Question: at which pressure does the density of AgAu4Pd (P-6m2) reach 16.543 g/cm³, within 0.070 g/cm³? Answered by calculations with PET-MAD-S 1.6 in UPET. The calculations can be done at 0, 3, 6, 9 and 12 GPa and at no other settings.

The first calculation, at 0 GPa, yields 15.795 g/cm³. The value is too low. Pressure raises the density, so the search moves to 6 GPa, which gives 16.529 g/cm³. That meets the target 16.543 g/cm³ within tolerance. Search stopped after two runs.